Here we look for a crystal with a minimum optical phonon frequency of 86.52 cm⁻¹, within 2.00 cm⁻¹, among 9 crystals of space group C2 that contain copper. One candidate at a time is calculated with PET-OMat-S using UPET.

Here is the volume per atom of every candidate, taken from earlier calculations:

```
candidate   volume per atom (Å³)
Zn7Cu3                    13.590
Cu3Pt7                    14.672
Cu2B2SeS3                 14.891
Al2Cu2Se3S                21.218
Al2Cu2SeS3                19.490
Cu3PSe2S2                 19.156
V2MnCuSe7                 23.903
Cu6TeSCl2                 18.428
Cu3Pd7                    14.419
```

Earlier results for crystals of space group C2 that contain copper show that those with a larger volume per atom mostly have a lower minimum optical phonon frequency. We can use this to guide the choice. As a first try, Cu3PSe2S2 gives 64.06 cm⁻¹. That falls short, so the next candidate is Cu3Pt7, with a smaller volume per atom of 14.672 Å³. Its result is 51.29 cm⁻¹. This time the rule of thumb did not hold: Cu3Pt7 took us further from the target. Clearly the volume per atom is not the only factor, so we go on. Because the result is too low, we choose Zn7Cu3, whose volume per atom of 13.590 Å³ is smaller. Its result is 85.59 cm⁻¹. This is the crystal we were looking for, so the search is finished.